Which share of Pb replaced by Ag gives Pb (bcc) the volume per atom I want

The question here is which share of Pb replaced by Ag gives Pb (bcc) a volume per atom of 23.619 Å³, within 0.700 Å³. I calculated it with rSCAN in GPAW 26.7.0. The only settings available for runs are 0, 25, 50, 75 and 100 %.

Starting at 100 %, I get 17.410 Å³. The next run uses 50 % and gives 23.765 Å³. I chose it because the first run, made at the extreme setting, gave a result that was too low, so only settings on one side were left. That is within the tolerance, so the search ends here. If I interpolate between runs, the setting for exactly 23.619 Å³ is about 51.1 %.